Screening crystals that contain platinum for a chosen value of volume per atom

Among 12 crystals that contain platinum, I searched for one with a volume per atom of 14.47 Å³, to within 0.30 Å³, calculating candidates one by one with PBEsol in the unnamed code.

Below are the candidates with their known mean atomic mass.

| candidate | structure | mean atomic mass (u) |
|---|---|---|
| TiAu4Pt4 | Cm | 180 |
| Mn2PtRuSb2 | Pmn2_1 | 108 |
| TiPtRuSi2 | I-4m2 | 80 |
| MgTiPt2 | P4/mmm | 116 |
| Cu2PtRh | I4/mmm | 106 |
| TaAgPtRu | F-43m | 146 |
| NbPt2Mo5 | P-4m2 | 120 |
| Cs4PdPt | R-3m | 139 |
| NiCu3Pt | R3m | 89 |
| CrPd3Pt | Cm | 113 |
| CdPtTeSe | P4/mmm | 129 |
| Pd3PtSi4 | Pm | 78 |

Earlier results for crystals that contain platinum show that those with a higher mean atomic mass mostly have a larger volume per atom. I use this to guide the choice.

The first run, on NbPt2Mo5, gives 15.49 Å³.

The result is too high. Next is CrPd3Pt, whose mean atomic mass is lower at 113 u, and it gives 14.32 Å³.

That matches the target of 14.47 Å³, so the search ends here after two runs.